# The biaxial strain in the (0001) plane at which ZnBeS2 (P3m1) attains a given phonon-limited hole mobility at 300 K

The question is at which biaxial strain in the (0001) plane the phonon-limited hole mobility at 300 K of ZnBeS2 (P3m1) reaches 45.63 cm²/(V s), within 1.00 cm²/(V s). Calculations with PBEsol in Quantum ESPRESSO answer it. The mobility also draws on other calculations: HSE06 bands from VASP, and GGA electron–phonon couplings from Quantum ESPRESSO. Runs could be performed at -3, -1.5, 0, +1.5 and +3 % and at no other settings.

At 0 %, the first run yields 52.52 cm²/(V s). Since the value is too high and one run leaves the direction open, the next run is at −1.5 %, giving 58.50 cm²/(V s). Drawn through the last two runs, a straight line meets the target at about +1.7 %. The next run is at +1.5 %, the nearest setting, and gives 45.59 cm²/(V s). This is close enough to the target, and three runs suffice.